Our aim was to tune the thickness of a film with (100) faces until the density of states near the Fermi level of Mn2AlB2 (Cmmm) came within 0.006 states/eV per atom of 0.634 states/eV per atom. All runs were done in VASP 6.6.1 with PBE. The calculations could be done at 5.8, 7.2, 8.7 and 10.1 Å only.

The run at 10.1 Å comes out at 0.508 states/eV per atom. The value from the first run, at the extreme setting, was too low. With only one direction left to go, we moved on to 8.7 Å. This run gave 0.529 states/eV per atom. The direction was right but the step too short. At 7.2 Å, further along, the result is 0.557 states/eV per atom. The last step went the right way but not far enough, so we went on to 5.8 Å. It gives 0.635 states/eV per atom. This meets the target of 0.634 states/eV per atom within the tolerance, which ends the search.